### Picking out one of the crystals of space group P-3m1 by its formation energy

Among 11 crystals of space group P-3m1, I'm looking for one whose formation energy comes to −0.712 eV/atom, within 0.030 eV/atom. Method: PW91 in VASP 6.6.1, one candidate per run.

We already have the volume per atom for all candidates from earlier calculations:

| candidate | volume per atom (Å³) |
|---|---|
| TiAl | 16.9 |
| AlIr2Si2 | 15.1 |
| AlCo2Si2 | 12.4 |
| Si2Sn | 24.9 |
| CoRh | 12.7 |
| AlPd2Si2 | 16.0 |
| TiAl2Ru3 | 13.9 |
| Cu2AuBi3 | 23.5 |
| Ti3Al2W3C4 | 12.4 |
| CuAuSn2 | 21.6 |
| ZrHfMo4N6 | 10.7 |

Among crystals of space group P-3m1, a larger volume per atom has mostly gone with a higher formation energy in earlier results, so the search uses that as a guide. AlCo2Si2 goes first and comes out at −0.538 eV/atom. The result is above the target, so the next candidate should have a smaller volume per atom. ZrHfMo4N6 has 10.7 Å³ and comes out at −0.738 eV/atom. This result fits, so this crystal is the answer and the search ends.